This entry follows a search through 13 films that contain tin for a work function of 6.466 eV, within 0.100 eV. Each candidate is calculated in turn with PBE, using VASP. Here is the mean nearest-neighbour distance for each candidate, taken from earlier calculations.

```
candidate        crystal structure                     film  mean nearest-neighbour distance (Å)
CuAuSn2(10-10)               P-3m1                    3.7 Å                                2.662
IrSnO4(100)                   Cmmm                   13.3 Å                                2.000
Ni3CuSn2(001)                 Immm                    6.4 Å                                2.560
LuAuSn(110)           half-Heusler                   11.8 Å                                2.860
SnO2(001)                 I4_1/amd                   20.8 Å                                2.089
InAgAu2Sn2(110)                  –   9 Å, Ag at the surface                                2.809
ZnNiSn2(10-10)               P-3m1                    7.3 Å                                2.564
MgCuSn(110)           half-Heusler                    6.6 Å                                2.667
CuAuSn(001)                 I4/mmm                   12.8 Å                                2.747
CaSn(100)                     Cmcm                    7.2 Å                                3.063
In3Sn(111)                       –   9 Å, Sn at the surface                                3.132
Al3Sn2(111)                      –  12 Å, Sn at the surface                                2.855
La3Sn(111)              Cu3Au type                    8.7 Å                                3.417
```

Among films that contain tin, a larger mean nearest-neighbour distance has mostly gone with a smaller work function in earlier results, and the search uses that as a guide.

A first calculation for CuAuSn(001) gives a work function of 4.438 eV. Since that is too low, we pick IrSnO4(100), whose mean nearest-neighbour distance is smaller at 2.000 Å. Its result is 6.424 eV. IrSnO4(100) comes out at 6.424 eV, close enough to 6.466 eV. In all, the search needed two runs.